# A worked example: screening crystals of space group R3m by effective electron mass

We have 9 crystals of space group R3m, and we want to find one with an effective electron mass of 0.28 mₑ, within 0.02 mₑ. The effective electron mass is calculated with PBE in CP2K 2026.2, one candidate at a time.

Before we begin, it helps to look at the minimum direct gap of each candidate. The values come from earlier calculations and are shown below.

| candidate | minimum direct gap (eV) |
|---|---|
| Y2ScAl2N5 | 2.50 |
| ZrSi2GeO8 | 3.78 |
| CaZn3O4 | 1.03 |
| KBrO3 | 3.84 |
| ScZnInO4 | 1.70 |
| Al5AsP4 | 2.30 |
| Zn7Se3S4 | 1.27 |
| BaPbSO | 1.85 |
| Mg2Zn5CdS8 | 1.67 |

Earlier results for crystals of space group R3m show that those with a larger minimum direct gap mostly have a larger effective electron mass as well. We can use this to guide our choice among the candidates. We begin the search with KBrO3. The result is 0.94 mₑ. To bring the value down, a crystal with a smaller minimum direct gap is needed. Zn7Se3S4, with a minimum direct gap of 1.27 eV, gives 0.13 mₑ. From a straight line through the two most recent results, we aim for a minimum direct gap of about 1.75 eV. The nearest candidate left is ScZnInO4, at 1.70 eV, and the calculation gives 0.25 mₑ. If we draw a straight line through the last two results, it reaches the target at a minimum direct gap of roughly 1.81 eV. The closest remaining candidate is BaPbSO (1.85 eV), which gives 0.28 mₑ. This matches the target of 0.28 mₑ, so this crystal is the one we were looking for. The search took four runs.